# Selection of a crystal from single layers that contain sulfur by its electron affinity

The question is which of 13 single layers that contain sulfur has an electron affinity of 4.1 eV, within 0.1 eV. The electron affinity is calculated with SCAN in VASP, one candidate at a time. Each crystal structure was first relaxed with PBEsol. The present values were calculated afterwards.

For each candidate, the band gap was calculated earlier. The table below collects these values.

```
candidate   band gap (eV)
Hf2TiSnS8            0.95
Al6Se5S              2.36
ZrPtS4               1.08
GeS                  1.46
ZrPtSn2S8            1.42
GeSnS4               1.23
GeSnSe3S             0.47
Ge2SeS               1.20
Hf4TiSnS12           0.77
PtSnS4               1.58
HfSnS4               0.62
SnS                  1.60
Hf4PtSnS12           1.66
```

Earlier results for single layers that contain sulfur show a trend. Those with a larger band gap mostly have a smaller electron affinity. This guides the choice of candidates. First, ZrPtSn2S8 is tried. Its electron affinity is 5.4 eV. The last result is too high. A crystal with a larger band gap is next. This is Al6Se5S, with a band gap of 2.36 eV. It gives 3.9 eV. The result falls short. The search moves to a smaller band gap. The candidate is Hf4PtSnS12, at 1.66 eV. The result is 5.0 eV. After three runs, the search is closed without a result. By the guiding rule and the values obtained, the wanted crystal should have a band gap between 1.66 eV and 2.36 eV. No remaining candidate has a band gap in that range. The nearest value came from Al6Se5S, at 3.9 eV.